At which strain along [010] under uniaxial stress does the volume per atom of Mn2CuBiSe4 (Cm) come to 24.04 Å³? The tolerance is 0.01 Å³. Runs are done with PBEsol in GPAW. Calculations can be done for -2, -1, 0, +1 and +2 % and for no other settings.

Starting point: 0 %. Result: 23.91 Å³. Stretching a crystal usually gives it more volume. The value so far is too low. So +1 % is tried next. It gives 23.99 Å³.

The last two points on a straight line give about +1.6 % for the target. The run goes to +2 %, the nearest option, and gives 24.04 Å³. This is within the tolerance. The search ends here.